**Selecting from crystals that contain gallium by formation energy**

The search covers 9 crystals that contain gallium, and ends when a candidate with a formation energy of −2.339 eV/atom, within 0.040 eV/atom, is found. Each LDA calculation is done in Quantum ESPRESSO. For reference, the table below lists the mean nearest-neighbour distance of every candidate from previous calculations.

| candidate | mean nearest-neighbour distance (Å) |
|---|---|
| Ga3Te (Fm-3m) | 2.9931 |
| LiGaO2 (Pna2_1) | 1.8519 |
| GaAlN2 (P4/mmm) | 2.0490 |
| V2Ga (I4/mmm) | 2.5264 |
| Al2Ga3P5 (Cm) | 2.3390 |
| GaPt (P2_13) | 2.5724 |
| GaInP2 (P-4m2) | 2.3945 |
| RbGaCuN2 (P-4m2) | 2.1799 |
| GaN (NiAs type) | 2.1095 |

Among crystals that contain gallium, a larger mean nearest-neighbour distance has mostly gone with a higher formation energy in earlier results. The search uses this to pick the next candidate.

The first calculation, for Al2Ga3P5, gives a formation energy of −0.485 eV/atom. The result exceeds the target, so a crystal with a smaller mean nearest-neighbour distance is needed. LiGaO2, with 1.8519 Å, gives −2.319 eV/atom. This is the crystal being sought, so the search ends here.